Calculations with G0W0@PBEsol in VASP 6.6.1 were used to find at which biaxial strain in the (001) plane the band gap of LiInO2 (P4/nmm) came to 2.64 eV, within 0.01 eV. Structural relaxation had been carried out earlier with a different method, PBE+D3(BJ). Only the settings -1.5, -0.75, 0, +0.75 and +1.5 % were open to calculation.

The first run, at 0 %, gave 2.62 eV. The result was too low, and by itself it could not show the direction to take. A run at -0.75 % followed and gave 2.60 eV.

From the last two runs, a linear estimate placed the target at roughly +0.75 %. The nearest setting available was +0.75 %, which gave 2.64 eV. The result lay within the tolerance around the target of 2.64 eV, so no further run was made.